Tuning the volume per atom of Si5GeSnC5 (R3) by biaxial strain in the (0001) plane

This entry seeks the biaxial strain in the (0001) plane at which Si5GeSnC5 (R3) has a volume per atom of 13.034 Å³. A deviation of 0.040 Å³ is accepted. The runs use PET-OMAD-S in UPET. The permitted settings are -2, -1, 0, +1 and +2 %. Runs at other settings are not possible.

The first run, at 0 %, gives 12.602 Å³.

The value so far is too low. It is known that stretching a crystal usually gives it more volume. The next setting is chosen on the side this points to. That setting is +1 %. It gives 12.818 Å³.

By a linear estimate, the target lies near +2.0 %. The next run uses +2 %, which is nearest. It gives 13.046 Å³.

The tolerance is met. The search is complete after three runs.